**Finding the share of Al replaced by B that gives AlP (zinc blende) a chosen density**

Using UPET with PET-OMat-S, we search for the share of Al replaced by B at which AlP (zinc blende) reaches a density of 2.94 g/cm³, within 0.03 g/cm³. Calculations are available only at the following settings: 0, 25, 50, 75 and 100 %.

A first run at 25 % yields 2.44 g/cm³. The result is too low, but one run says nothing about the direction. A second run at 50 % gives 2.58 g/cm³. The change was in the right direction but not large enough. So we move further, to 100 %, which gives 2.95 g/cm³. This meets the target. At 100 % the value is 2.95 g/cm³, and the search took three runs. An interpolation between the runs places a value of exactly 2.94 g/cm³ at roughly 98.6 %.